I am looking for a crystal among 12 crystals of three elements whose elastic constant C44 is 95.08 GPa, give or take 4.00 GPa. Each candidate is calculated separately with PET-OMat-S in UPET. The candidates and their mean nearest-neighbour distances, taken from earlier calculations, are listed below.

```
candidate  structure  mean nearest-neighbour distance (Å)
Co3IrSi4          R3                                 2.33
TiCrC2        P4/mmm                                 2.11
Al3Sb2P        I-4m2                                 2.56
HfNbN2           P-6                                 2.14
AlInAs2         P3m1                                 2.54
In6SbP5         P3m1                                 2.60
Hf4VN3      P6_3/mmc                                 2.33
Al9CuAg2      P4/mmm                                 2.81
Ge2TeSe         R-3m                                 2.89
Al3RhN         Pm-3m                                 2.14
NbReW2          P4mm                                 2.76
YZnSi          P-62m                                 2.71
```

Earlier results for crystals of three elements show that those with a larger mean nearest-neighbour distance mostly have a lower elastic constant C44. This relation guides the choice among the candidates.

I began with AlInAs2. Its elastic constant C44 comes out as 26.51 GPa.

The value lies below the target, which points to a smaller mean nearest-neighbour distance. The next candidate is HfNbN2, with 2.14 Å, and it yields 150.12 GPa.

The value lies above the target, which points to a larger mean nearest-neighbour distance. The next candidate is Co3IrSi4, with 2.33 Å, and it yields 95.45 GPa.

That is within tolerance of the target, so this is the crystal the search was for.